The aim was a density of 14.246 g/cm³ for TaW2Mo3 (Pm), to within 0.009 g/cm³, by adjusting the strain along [100] under uniaxial stress. The calculations used PET-MAD-S 1.6 in UPET. Runs are possible at -1.5, -0.75, 0, +0.75 and +1.5 % and at no other settings.

At 0 %, the calculation gives 14.329 g/cm³. At this point the result is too high. It is known that stretching a crystal usually lowers its density, so the search moves to +1.5 %. This gives 14.242 g/cm³. With the result inside the tolerance, the search stops at this point. For reference, interpolation between the calculated points puts the exact value of 14.246 g/cm³ at roughly +1.431 %.